### Cu3AgI4 (P-43m): finding the share of I replaced by Te that gives a chosen lattice parameter a

We seek the share of I replaced by Te at which the lattice parameter a of Cu3AgI4 (P-43m) comes to 6.0390 Å, within 0.0040 Å. Each run is a calculation with PBEsol in VASP 6.6.1. Runs are possible at 0, 6.25, 12.5 and 25 % and at no other setting.

At 25 %, the calculation yields 6.0313 Å. The opening run sat at one end of the range of settings. Its value is too low. This leaves only the settings on one side. The search continues with 12.5 %, which yields 6.0498 Å. The settings 12.5 % and 25 % are neighbours in the list of those available. The target of 6.0390 Å lies between their results. Neither result falls within the tolerance. The closer of the two is 25 %, with 6.0313 Å. A straight line between the two results reaches the target at about 19.8 %.